Search over share of Cd replaced by Ba for a target bulk modulus in CdF2 (fluorite)

Which share of Cd replaced by Ba gives CdF2 (fluorite) a bulk modulus of 63.52 GPa, within 2.00 GPa? Runs with PET-OMAD-S in UPET are used to find it. Runs are available only at 0, 25, 75 and 100 %.

Starting at 25 %, the calculation gives 92.45 GPa. This is too high. One run does not show which way to go, so a second run is made at 100 %. It gives 63.48 GPa. The target of 63.52 GPa is reached within the tolerance. The search ends here after two runs. Interpolation between the runs puts an exact 63.52 GPa at about 99.9 %.